Which of 11 crystals that contain molybdenum has a transverse speed of sound of 3.18 km/s, within 0.08 km/s? To find out, the transverse speed of sound was calculated for one candidate after another with PET-OMat-S in UPET. Below is a table of the candidates with their mean atomic mass, which is already known.

```
candidate             mean atomic mass (u)
W6Mo (Fmmm)                            171
Zr2TaMoB8 (Pmmm)                        45
WMoSi4 (Cmme)                           65
MoCS (Cmc2_1)                           47
Co3Mo3Si2Sn2 (Pm)                       76
FeCoPtMo (P4/mmm)                      101
Ti2NbAl12Mo (P4/mmm)                    38
Ba2MnMoO6 (Fm-3m)                       52
Re3MoO12 (Cmmm)                         53
VNi4Mo (Pmmn)                           64
Re5Mo3 (P4/mmm)                        152
```

Previous results indicate that, for crystals that contain molybdenum, those with a higher mean atomic mass tend to have a lower transverse speed of sound. I used this to select the candidates. The calculation for Co3Mo3Si2Sn2, the first candidate, gives 2.64 km/s. The value is below the target, so the next candidate has a lower mean atomic mass. This is Ba2MnMoO6 (52 u), which gives 3.15 km/s. This is close enough to 3.18 km/s to meet the tolerance, so this crystal is the one that was wanted.